## Searching crystals that contain potassium for a wanted minimum direct gap

Among 11 crystals that contain potassium, I'm looking for one whose minimum direct gap comes to 2.66 eV, within 0.10 eV. Method: HSE06@PBE in GPAW, one candidate per run. Before these calculations, the structures had been relaxed with PBE.

Here is the known mean atomic mass for every candidate:

```
candidate          mean atomic mass (u)
K2CdSe2O6 (R-3m)                     40
KNaTaNbO6 (Pmmm)                     43
KCa4AsO3 (P-6m2)                     36
KAuS5 (Ibam)                         57
KAs4ClO6 (P6/mmm)                    39
KNa2S3 (Amm2)                        30
RbKAu6S4 (Cm)                       120
K2SnBr6 (Fm-3m)                      75
K2SnPbI6 (P4/mmm)                   117
K2NaCl3 (I4/mmm)                     35
KNO3 (R3m)                           20
```

The choice leans on earlier results for crystals that contain potassium, where a higher mean atomic mass has mostly meant a smaller minimum direct gap.

KNaTaNbO6 goes first and comes out at 3.69 eV.

That's too high, so next is a crystal with a higher mean atomic mass: KAuS5, at 57 u. It gives 2.70 eV.

That matches the target of 2.66 eV, and the search is done after two runs.